The aim is a band gap of 1.58 eV (tolerance 0.04 eV) for MgCd3Te4 (R3m), to be reached by varying the thickness of a film with (11-20) faces. Calculations use LDA in SIESTA 5.4.2. Before the calculations, each crystal structure was relaxed with PBEsol. Only the settings 4.6, 6.9, 9.2 and 11.5 Å are admissible for the calculations.

Starting from 9.2 Å, the calculation gives 1.75 eV.

With the result above the target and only one point available, a run at 6.9 Å tests the direction. It returns 1.81 eV.

The wrong direction was taken, so the next run lies on the other side, at 11.5 Å. It gives 1.59 eV.

No further adjustment is required, as this result meets the tolerance.